# Screening crystals of space group P4/m that contain iodine by lattice parameter a

The task is to find which of 12 crystals of space group P4/m that contain iodine has a lattice parameter a of 8.2655 Å, within 0.0200 Å. The lattice parameter a is calculated for one candidate at a time with PBE in VASP 6.6.1.

The following table gives the known mean atomic mass of each candidate.

```
candidate	mean atomic mass (u)
LiCu2SbI6	102
Ag2SnPbI6	130
KNa2SbI6	97
Na2CuSbI6	99
Na2SnPbI6	113
Cs2SnPbI6	135
LiAu2SbI6	128
Na2LiSbI6	94
Cs2GePbI6	131
LiAg2SbI6	111
Tl2SnPbI6	150
Li2SnPbI6	110
```

The search is guided by a trend seen in earlier results for crystals of space group P4/m that contain iodine. Those with a higher mean atomic mass mostly also have a larger lattice parameter a.

Our first calculation, for Na2SnPbI6, gives a lattice parameter a of 8.5755 Å. Too high, so we choose a lower mean atomic mass. The next candidate is Na2LiSbI6 (94 u), which gives 8.2535 Å. This is the crystal the search was looking for.